## Biaxial strain in the (001) plane as a control of the mean nearest-neighbour distance in AlCl3 (C2/m)

At which biaxial strain in the (001) plane does the mean nearest-neighbour distance of AlCl3 (C2/m) come to 2.3195 Å, within 0.0010 Å? We answer this with PBE+D3(BJ) calculations in VASP 6.6.1. Calculations are available only at -2, -1, 0, +1 and +2 %.

We begin at 0 %, which gives 2.3293 Å.

It is known that stretching a crystal usually moves its atoms apart. As the result was too high, the search moved to -1 % and obtained 2.3222 Å.

The last step moved in the right direction but not far enough, so the next run is at -2 %, further on. It gives 2.3153 Å.

Neither -2 % nor -1 % reaches 2.3195 Å within the tolerance, although the two neighbouring settings bracket it. A linear fit through both results gives about -1.4 %. The best available setting is -1 %, with 2.3222 Å.